**Finding the thickness of a film with (100) faces that gives ZrHf4C5 (C2/m) a prescribed density of states near the Fermi level**

For ZrHf4C5 (C2/m), the density of states near the Fermi level depends on the thickness of a film with (100) faces. The aim is to find the setting that gives 0.32 states/eV per atom within a tolerance of 0.02 states/eV per atom, and PBEsol calculations in the unnamed code are used for this. Calculations can be carried out at the following settings only: 4.7, 9.4, 14.1 and 18.9 Å.

The search is begun at 14.1 Å, where 0.38 states/eV per atom is found. The value exceeds the target, but one run does not show which way to go. A further run at 9.4 Å is made, and 0.51 states/eV per atom is obtained. The change went the wrong way, and the search is turned around. At 18.9 Å, a value of 0.32 states/eV per atom is found. This value is accepted, as it lies within the tolerance of the target.